We look for the strain along [001] under uniaxial stress that gives SiGeSn2 (Pm) a volume per atom of 27.772 Å³, within 0.030 Å³. Each run is an r2SCAN calculation in VASP. Runs were possible at a fixed set of settings only. These were -3, -2, -1 and 0 %.

We start at -3 %. The result is 27.415 Å³. The current value is too low. Here the physics helps, since stretching a crystal usually gives it more volume. The next setting is therefore -2 %. It gives 27.585 Å³. Fitting a straight line to the last two runs gives about -0.9 %. So the next run is at -1 %. It gives 27.753 Å³. That meets the target of 27.772 Å³. The answer is -1 %, with 27.753 Å³, found after three runs.